The aim is to find, among 8 crystals that contain aluminium, one with a minimum direct gap of 1.4 eV (tolerance 0.1 eV). Each candidate is calculated in turn with PBE in GPAW.

Earlier calculations give the following formation energies for the candidates:

| candidate | structure | formation energy (eV/atom) |
|---|---|---|
| Al3InO6 | R3 | -2.545 |
| Al2Se3 | Cc | -0.842 |
| Al5GaInAs7 | Cm | -0.425 |
| Al3SbAs2 | Cm | -0.350 |
| Sc2AlIn2N5 | Imm2 | -0.747 |
| Ga3AlAs4 | P-43m | -0.378 |
| AlF3 | R-3c | -3.488 |
| BaAl2SnO6 | R3 | -2.363 |

Among crystals that contain aluminium, a higher formation energy has mostly gone with a smaller minimum direct gap in earlier results, so the search uses that.

I started with AlF3. Result: 7.4 eV. That is above target. Next is Al3SbAs2, with a higher formation energy of -0.350 eV/atom. Result: 0.6 eV. A straight line through the last two results puts the target at a formation energy of about -0.719 eV/atom. The closest remaining candidate is Sc2AlIn2N5 (-0.747 eV/atom), which gives 1.4 eV. That is close enough to 1.4 eV to be within the tolerance, so this crystal is the one sought.